## Search over biaxial strain in the (001) plane for a target Fermi velocity of Pd2Si (antifluorite)

We look for the biaxial strain in the (001) plane that brings the Fermi velocity of Pd2Si (antifluorite) to 6.420 ×10⁵ m/s, to within 0.060 ×10⁵ m/s, with LDA calculations run in FLEUR MaX-R8.1. All crystal structures had been relaxed with PBEsol before these calculations. Calculations are limited to the settings 0, +0.5, +1 and +1.5 %.

Starting point: 0 %, giving 5.491 ×10⁵ m/s.

An extreme setting was tried first. Its result falls short of the target, which leaves settings on one side only. Next: +0.5 %, with 5.932 ×10⁵ m/s.

A straight line through the last two results points to roughly +1.05 %. We take +1 %, the nearest setting available, and get 6.407 ×10⁵ m/s.

That meets the target 6.420 ×10⁵ m/s within the tolerance. Search complete after three runs.

All runs described above appear below in the order in which they were carried out.

| strain (%) | mean Fermi velocity (×10⁵ m/s) |
|---|---|
| 0 | 5.491 |
| 0.5 | 5.932 |
| 1 | 6.407 |